# Choosing the pressure for a target band gap in BaCaZr2O6 (P4/mmm)

This section looks for the pressure that brings the band gap of BaCaZr2O6 (P4/mmm) to 3.220 eV within 0.004 eV. Each run is an RPBE calculation in SIESTA. Structure relaxation was done beforehand, using PBE. The available settings are 0, 2, 4 and 8 GPa. Nothing in between can be computed.

The first run, at 0 GPa, gives 3.195 eV. The first run, at the outermost setting, gave a value that is too low. With that, the search can only move in one direction. Next comes 4 GPa, with a result of 3.243 eV.

From the last two runs, a linear estimate puts the target at roughly 2.1 GPa. We run at 2 GPa, as close as we can get, and obtain 3.220 eV. That is close enough to 3.220 eV, and the search ends after three runs.

To keep track of what was done, the runs are summarised here in the order they were made.

| pressure (GPa) | band gap (eV) |
|---|---|
| 0 | 3.195 |
| 4 | 3.243 |
| 2 | 3.220 |